PBEsol calculations in Quantum ESPRESSO, one candidate at a time, seek an electron affinity of 4.418 eV (within 0.080 eV) among 9 films with (11-20) faces that contain nitrogen. The band gap of each candidate is known from earlier calculations:

<table>
<tr><th>candidate</th><th>crystal structure</th><th>film</th><th>band gap (eV)</th></tr>
<tr><td>MgSiN2(11-20)</td><td>R-3m</td><td>8.5 Å</td><td>2.4</td></tr>
<tr><td>ZnSiN2(11-20)</td><td>R3m</td><td>7.6 Å</td><td>1.3</td></tr>
<tr><td>Sc2Al3Ga5N10(11-20)</td><td>–</td><td>8 Å, Sc at the surface</td><td>2.1</td></tr>
<tr><td>AlBPN(11-20)</td><td>R3m</td><td>9.5 Å</td><td>0.9</td></tr>
<tr><td>Al5Ga3B2N10(11-20)</td><td>–</td><td>8 Å, B at the surface</td><td>2.2</td></tr>
<tr><td>MgZnNF(11-20)</td><td>P-6m2</td><td>7.0 Å</td><td>1.4</td></tr>
<tr><td>GaInAsN(11-20)</td><td>P3m1</td><td>3.8 Å</td><td>1.8</td></tr>
<tr><td>YScAlN3(11-20)</td><td>P3m1</td><td>9.5 Å</td><td>0.9</td></tr>
<tr><td>AlGaInN3(11-20)</td><td>P3m1</td><td>4.9 Å</td><td>0.8</td></tr>
</table>

Earlier results for films with (11-20) faces that contain nitrogen show that a larger band gap mostly goes with a smaller electron affinity. This guides the choice among the candidates.

1. MgSiN2(11-20) comes first and gives 2.258 eV.
2. This is too low, so a crystal with a smaller band gap comes next: AlBPN(11-20), with 0.9 eV. It gives 4.116 eV.
3. Too low, hence a smaller band gap. AlGaInN3(11-20), at 0.8 eV, gives 4.378 eV.

This crystal meets the target 4.418 eV within the tolerance and ends the search after three runs.